At which share of Ni replaced by Pt does the Debye temperature of YNiSb (half-Heusler) come to 306.57 K, within 4.00 K? We answer this with r2SCAN+rVV10 runs in the unnamed plane-wave code. The only settings we can calculate are 0, 25, 50, 75 and 100 %.

We begin with 25 %, which yields 329.69 K.

That is too high, and one run does not show which way to go. A second run at 0 % gives 357.26 K.

The linear estimate from the last two runs points to 46 %. We run at 50 %, the closest setting we have, and get 308.62 K.

With 308.62 K at 50 %, the 306.57 K target is met after three runs.

Below, every run from this note appears in the order of execution.

```
share replaced (%)  elastic Debye temperature (K)
25                                         329.69
0                                          357.26
50                                         308.62
```